Our aim was to identify, among 12 single layers that contain oxygen, a crystal with an electron affinity of 1.044 eV to within 0.200 eV. Each candidate's electron affinity was calculated in turn with HSE06@PBE in GPAW. The structures used here were relaxed beforehand with rev-vdW-DF2.

As a starting point, the band gap of each candidate, obtained in earlier calculations, is given in the table below.

```
candidate	band gap (eV)
GeSnO2	2.56
As3H5O10	5.27
CdMoTeO6	4.61
WMoBr4O4	2.20
WBr2O2	1.87
MoBr2O2	2.33
SnPbO2	3.40
HfSnO3	4.76
MoO3	3.23
LiHO	5.60
SnPb2O3	3.22
MgSnO2	2.79
```

Within single layers that contain oxygen, earlier results show the band gap and the electron affinity moving in opposite directions for the most part, with a larger band gap mostly meaning a smaller electron affinity, and this informed the order of the search. For WBr2O2, the first candidate, the electron affinity turned out to be 5.663 eV. Since the value lay above the target, the next candidate was As3H5O10, which has a larger band gap of 5.27 eV, and its calculation returned 3.893 eV. The result was too high. We therefore chose a candidate with a larger band gap, LiHO with 5.60 eV, and obtained 0.973 eV. This is the crystal that was sought, so the search ended here after three runs.